Locating a target minimum direct gap among crystals of three elements

To identify which of 8 crystals of three elements reaches a minimum direct gap of 10.4 eV, within 0.2 eV, the candidates are calculated in turn with PBE0@PBE in GPAW. All calculations were performed on structures relaxed with LDA. The mean atomic mass of each candidate is already known and is listed below.

```
candidate,mean atomic mass (u)
Si3SnO8 (C2/m),27.6
Li6CdCl8 (Fm-3m),29.2
BPO4 (P3_121),17.6
ZrSiO4 (Cmmm),30.6
Cd8SeS7 (P3m1),75.2
Al4GaP5 (Imm2),33.3
Zn2CdTe3 (P3m1),104.3
LiBeAs (P4/nmm),30.3
```

For crystals of three elements, a higher mean atomic mass has mostly been found together with a smaller minimum direct gap. The next candidate is chosen on this basis.

1. The search starts with Zn2CdTe3, giving 2.6 eV.
2. The result falls short of the target, and a candidate with a lower mean atomic mass is therefore chosen, namely BPO4 (17.6 u). It yields 10.4 eV.

The crystal sought is thus found after two runs.